The question was at which biaxial strain in the (0001) plane the density of Hf2Ti2NbC5 (R3m) reaches 8.851 g/cm³, to within 0.020 g/cm³. I've tried to answer it with PBE calculations in VASP 6.6.1. I should mention that I'm limited to -1.5, -0.75, 0, +0.75 and +1.5 %, and runs at any other setting aren't possible.

A first calculation at +0.75 % came out at 8.764 g/cm³. Because stretching a crystal usually lowers its density, a value that is too low tells you which side of the range to search. I therefore went to 0 % and got 8.860 g/cm³. That falls within the tolerance, so no further runs were needed.